### Pressure required for a target band gap in ZnS (R3m)

The aim was a band gap of 2.30 eV for ZnS (R3m), with a tolerance of 0.02 eV, reached by varying the pressure. All runs were done in the unnamed code at the PBEsol level. Runs were available for 0, 0.3, 0.7, 1.5, 3, 5 and 7.5 GPa, and only for these.

At 0.3 GPa, the starting point, the result was 2.15 eV. Too low so far. The direction could not be told from one run, so a run at 0.7 GPa was added, which gave 2.17 eV.

A linear estimate from the last two runs put the target at about 3.30 GPa. The run was made at 3 GPa, the closest setting available, and gave 2.29 eV. This was within the tolerance, and the search ended after three runs.